Search for a target ionisation energy in a set of films that contain indium

This brief records a search among 8 films that contain indium for an ionisation energy of 6.2 eV (tolerance 0.1 eV). Each candidate is calculated in turn with CP2K 2026.2 at the rev-vdW-DF2 level. The structures used here are those obtained from an earlier relaxation with r2SCAN. The band gap of each candidate is known from earlier calculations and is listed below.

| candidate | crystal structure | film | band gap (eV) |
|---|---|---|---|
| LiInSe2(010) | Pna2_1 | 8.4 Å | 1.84 |
| AlInO3(10-10) | P6_3/mmc | 5.7 Å | 1.48 |
| GaIn2AsP2(010) | Imm2 | 18.4 Å | 0.64 |
| In5As4P(11-20) | R3m | 8.6 Å | 0.86 |
| Sc3In2N5(010) | Immm | 9.1 Å | 1.27 |
| Ga2In2AsN3(11-20) | R3m | 3.5 Å | 1.57 |
| In3As2P(100) | I-4m2 | 6.4 Å | 0.48 |
| AlInTl2Se4(100) | I-42m | 12.0 Å | 0.85 |

For films that contain indium, previous results indicate that the ionisation energy is mostly higher where the band gap is larger. The choice of candidates is guided accordingly.

For the first candidate, Ga2In2AsN3(11-20), the ionisation energy comes out as 5.6 eV. The value lies below the target. Moving to a larger band gap, the next choice is LiInSe2(010) (band gap: 1.84 eV), with the result 6.1 eV. With this result inside the tolerance, the crystal is identified and the search stops.